### Which biaxial strain in the (0001) plane gives Ga3In4As5P2 (R3m) the wanted strain normal to the plane

Calculations with PBE in VASP 6.6.1 determine at which biaxial strain in the (0001) plane the strain normal to the plane of Ga3In4As5P2 (R3m) reaches 1.252 %, to within 0.100 %. Calculations are available only at -2.4, -1.2, +1.2 and +2.4 %.

Run one, at +1.2 %: -0.612 %. The current value is too low, and a crystal that is stretched in a plane usually gets thinner across it. This points to -2.4 % as the next setting. It gives 1.258 %. This is within the tolerance, so the search ends. Between the runs, interpolation gives about -2.39 % for a value of exactly 1.252 %.